This brief records a search for the biaxial strain in the (11-20) plane that brings the volume per atom of Mg2GeSnO6 (R3) to 10.478 Å³, to within 0.030 Å³, using PBE+D3(BJ) as implemented in SIESTA. Only the settings -2, -1, 0, +1 and +2 % are accessible to the calculations.

Starting at +1 %, the value obtained is 10.881 Å³. At this stage the result is too high. It is known that stretching a crystal usually gives it more volume. The search therefore moves to 0 %, where the value is 10.744 Å³.

From the last two runs, a linear estimate puts the target at approximately -1.9 %. The nearest setting that can be used is -2 %, which gives 10.459 Å³. The target is thereby reached within the tolerance, which ends the search after a total of three runs.